Nb2B2SO7 (Cm): finding the biaxial strain in the (010) plane that gives the wanted density

Here we look for a biaxial strain in the (010) plane that brings the density of Nb2B2SO7 (Cm) to 4.86 g/cm³. The tolerance is 0.01 g/cm³. The runs use PBE in CP2K. The calculations can be done at -3, -2, -1 and 0 %. No other settings are available.

First run: at -2 %, we get 4.79 g/cm³.

With the value too low, we look to what we know: stretching a crystal usually lowers its density. This points to -3 %, which gives 4.87 g/cm³.

That is within the tolerance, so the search stops here.